The volume per atom of NiCu2Ag (P2_1/m) as a function of the biaxial strain in the (010) plane

We want to find the biaxial strain in the (010) plane at which the volume per atom of NiCu2Ag (P2_1/m) reaches 12.40 Å³, within 0.02 Å³. To answer this, we run PBEsol calculations in the unnamed code. Only the following settings can be computed: -3, -2, -1 and 0 %.

Our starting point is -3 %. There the result is 12.20 Å³. We know that stretching a crystal usually gives it more volume. With the current value too low, this points to -2 % as the next setting, and the run there gives 12.29 Å³. A straight line through the last two runs reaches the target at about -0.8 %. The nearest setting available is -1 %, which gives 12.40 Å³. With this, the target of 12.40 Å³ is met within the tolerance, and we stop.